Target: a mean nearest-neighbour distance of 2.582 Å for SiSn (Imm2), within 0.001 Å. The strain along [100] under uniaxial stress is varied in PBEsol runs with SIESTA. Calculations can be done at -2, -1, 0, +1 and +2 % and at no other settings.

At −1 %, the first run gives 2.565 Å. The value so far is too low. Since stretching a crystal usually moves its atoms apart, the next run uses 0 %, which gives 2.572 Å. A straight line through the last two runs reaches the target at about +1.4 %. The nearest available setting, +1 %, gives 2.578 Å. A straight line through the two latest runs hits the target at about +1.7 %. At +2 %, the nearest available setting, the result is 2.582 Å. The target, 2.582 Å, is reached within tolerance, so the search ends here after four runs.